### Screening of crystals that contain zirconium for a given formation energy

This search aims to identify, among 9 crystals that contain zirconium, one whose formation energy equals −2.82 eV/atom within 0.10 eV/atom. The formation energy of each candidate is computed individually with PBE in VASP 6.6.1.

For each candidate, the volume per atom has already been calculated. The values are as follows.

\begin{tabular}{lrr}
\hline
candidate & structure & volume per atom (Å³) \\
\hline
ZrTiNb2O8 & P-42m & 10.76 \\
ZrHfNb2N4 & Pmmm & 11.34 \\
ZrHfW4 & F-43m & 18.56 \\
ZrHf3Ni7Ge6 & R-3m & 14.64 \\
ZrTa3Si8 & Amm2 & 15.51 \\
ZrHf2SiO8 & I-4m2 & 12.25 \\
Zr9V4Rh & P6\_3/mmc & 19.93 \\
Zr3Hf2O10 & C2/m & 11.05 \\
ZrTiN2 & P2/m & 10.91 \\
\hline
\end{tabular}

In earlier results for crystals that contain zirconium, the formation energies and volumes per atom mostly rise together: a larger volume per atom goes with a higher formation energy. The search draws on this. The first crystal taken up is ZrHfW4, and its formation energy is found to be −0.16 eV/atom. This is above the target, so a crystal with a smaller volume per atom is taken next. The choice is ZrHfNb2N4, whose volume per atom is 11.34 Å³, and it gives −1.38 eV/atom. The result lies above the target. Moving to a smaller volume per atom, the next candidate is ZrTiNb2O8 (10.76 Å³), which gives −2.80 eV/atom. This lies within the tolerance, and the crystal is accordingly the one being looked for.